Using VASP with PBE, the workflow calculates the density of 14 crystals of space group P1 one by one until it finds a value of 3.635 g/cm³, within 0.100 g/cm³. The following table lists the known mean atomic mass of each candidate.

```
candidate,mean atomic mass (u)
Zn4SiGe2SnN8,42
ScAlGaInN4,39
AlGa2InSb4,96
Si2GeSn3Se12,80
Nb8As5P3,76
Si5C7,19
Li2AsPSe4,54
GeSnSb4Te8,121
AlGaInSb3,96
Ga4In4As3P5,70
Al5In3As4P4,56
Pb4TeS3,132
Sc2GaInN4,41
SiGeN2O,29
```

For crystals of space group P1, a higher mean atomic mass has mostly been found together with a higher density in earlier results. The search uses this to decide which candidate to calculate next.

The search starts with Sc2GaInN4, and the calculation gives 4.834 g/cm³.

Since the result lies above the target, a crystal with a lower mean atomic mass is taken next: Si5C7, at 19 u, which gives 3.324 g/cm³.

Following a straight line through the previous two results, the target should lie at a mean atomic mass near 24 u. Of the crystals not yet calculated, SiGeN2O (29 u) is closest, giving 3.640 g/cm³.

This crystal is therefore the one the search was looking for, and the search ends after three runs.